Using r2SCAN in VASP, candidates from 11 crystals of space group I-4 are calculated one after the other until one has a band gap within 0.100 eV of 1.014 eV. From earlier runs, the formation energy of each candidate is as follows.

```
candidate    formation energy (eV/atom)
ZrHfGe2O8                         -2.88
Be2GeSnBi4                         0.20
GaInCuAgSe4                       -0.55
Ti2SiGeO8                         -2.77
ZrHfNbVO8                         -3.31
Cd4HgTe5                          -0.49
NaBeAgSnSe4                       -0.63
Be2GeSnSb4                         0.00
Sn9C                               0.24
ZnCuAgSiS4                        -0.62
YAlGa2N4                          -1.07
```

Among crystals of space group I-4, a higher formation energy has mostly gone with a smaller band gap in earlier results, so the choice is made with that in mind.

First candidate: Sn9C, with a band gap of 0.000 eV.

With the value too low, NaBeAgSnSe4 comes next for its lower formation energy of -0.63 eV/atom, and it gives 0.599 eV.

The two most recent results, joined by a straight line, point to a formation energy of roughly -1.23 eV/atom. YAlGa2N4, with -1.07 eV/atom, is the nearest remaining candidate, and its calculation gave 2.465 eV.

No crystal found for the target of 1.014 eV. According to the guiding rule and the results collected, a suitable crystal would have its formation energy somewhere from -1.07 eV/atom to -0.63 eV/atom. None of the remaining untried candidates has a formation energy in that window. Closest was NaBeAgSnSe4, at 0.599 eV.